### Target formation energy in crystals of space group Imm2: a candidate search

Among 14 crystals of space group Imm2, one with a formation energy of -2.73 eV/atom (within 0.10 eV/atom) is sought. Candidates are calculated one after the other with r2SCAN in the unnamed plane-wave code.

From earlier calculations, volume per atom is available for every candidate and is given in the table below.

| candidate | volume per atom (Å³) |
|---|---|
| In5As2P3 | 26.814 |
| LuYIn2O6 | 13.219 |
| Ga5Sb2As3 | 25.066 |
| Al2GaAsN2 | 13.794 |
| Al3Sb2As | 27.119 |
| TaWN2 | 10.461 |
| GaIn2P3 | 23.803 |
| LuYAl2O6 | 10.017 |
| GaIn2As3 | 26.466 |
| Pt4SiGe5 | 21.753 |
| GaIn2Sb3 | 32.980 |
| Zn2CdWO6 | 14.997 |
| Ti3Al3Co2IrRu3 | 13.290 |
| AuSi2P3 | 19.096 |

Since earlier results for crystals of space group Imm2 show that a higher formation energy is mostly found together with a larger volume per atom, the candidates were chosen accordingly.

GaIn2Sb3 was calculated first and gives -0.23 eV/atom. As the result is above the target, Zn2CdWO6 was chosen next for its smaller volume per atom (14.997 Å³). This gives -1.59 eV/atom. The value is too high. A candidate with a smaller volume per atom, LuYAl2O6 at 10.017 Å³, was calculated next and yields -3.59 eV/atom. A straight line through the last two results puts the target at a volume per atom of about 12.158 Å³. Of the remaining candidates, LuYIn2O6 comes nearest (13.219 Å³), and it gives -2.72 eV/atom. This is therefore the crystal that was being looked for, with the target of -2.73 eV/atom met within tolerance.